Picking out one of the crystals of the NiAs type by its lattice parameter a

We are looking for a crystal among 11 crystals of the NiAs type whose lattice parameter a is 3.87 Å to within 0.05 Å. The lattice parameter a is calculated for one candidate after another, using revTPSS in VASP 6.6.1. For each candidate we already know the mean atomic mass, as the following table shows.

```
candidate  mean atomic mass (u)
WSb                      152.80
AlN                       20.49
SiGe                      50.36
PdSb                     114.09
PtSn                     156.90
MgSe                      51.64
PtSi                     111.58
HfN                       96.25
CrSb                      86.88
MoSb                     108.86
FeS                       43.95
```

Among crystals of the NiAs type, earlier results show that the lattice parameter a is mostly larger when the mean atomic mass is higher. This guided which candidate we tried.

First we calculate PdSb, which gives 4.08 Å.

We need to bring the value down, so the next crystal should have a lower mean atomic mass. We pick CrSb (86.88 u) and get 3.96 Å.

A linear estimate from the last two results points to a mean atomic mass of roughly 66.47 u. Among the crystals not yet calculated, MgSe is nearest at 51.64 u, and we obtain 3.85 Å.

The crystal MgSe meets the target with 3.85 Å, after three runs.